## Finding the biaxial strain in the (001) plane that gives MgH2 (Pbcn) the wanted minimum optical phonon frequency

At which biaxial strain in the (001) plane does the minimum optical phonon frequency of MgH2 (Pbcn) come to 172.00 cm⁻¹, within 0.80 cm⁻¹? Calculations with PBE in VASP answer this. The settings that can be run are -2, -1, 0, +1 and +2 %, and nothing in between.

Starting at 0 %, the result is 177.91 cm⁻¹. With the result above the target and only one run done, the direction is unclear. A run at -2 % gives 185.69 cm⁻¹. The direction has to be reversed, so the next run is at +2 %, which yields 169.69 cm⁻¹. The last two runs, joined by a straight line, point to about +1.4 %. At +1 %, the nearest setting available, the result is 173.78 cm⁻¹. Since 172.00 cm⁻¹ lies between the results for the adjacent settings +1 % and +2 %, and neither is within the tolerance, no available setting fits. The best we can report is +1 %, giving 173.78 cm⁻¹. Linear interpolation between the two suggests about +1.4 %.